The task is to find, among 15 crystals of space group P3m1, one whose minimum direct gap is 5.3 eV within 0.2 eV. Calculations use r2SCAN in VASP, one crystal at a time. The structures used here were relaxed with PBE in advance. The mean atomic mass of each candidate is already known:

| candidate | mean atomic mass (u) |
|---|---|
| Zn3CdTe4 | 102.4 |
| YScO3 | 36.4 |
| Ba2TeO | 104.6 |
| ZrHfSiO6 | 43.8 |
| AgBiSe2 | 118.7 |
| YGa2N3 | 45.1 |
| Cd6TeSe2S3 | 88.0 |
| AlBN2 | 16.5 |
| CaLiLaHf3O9 | 57.7 |
| La3YO6 | 60.2 |
| Na3Li3As2 | 30.0 |
| CaTiSeO2 | 39.8 |
| HgZnTe2 | 130.3 |
| Cd5HgSe4S2 | 95.2 |
| SrLiLaTi3O9 | 34.7 |

Guide for crystals of space group P3m1, from earlier results: a higher mean atomic mass mostly comes with a smaller minimum direct gap. The search starts with Zn3CdTe4, which gives 1.3 eV. Too low. Next comes AlBN2, with a lower mean atomic mass of 16.5 u, giving 5.4 eV. This is the crystal that was sought, and the search ends.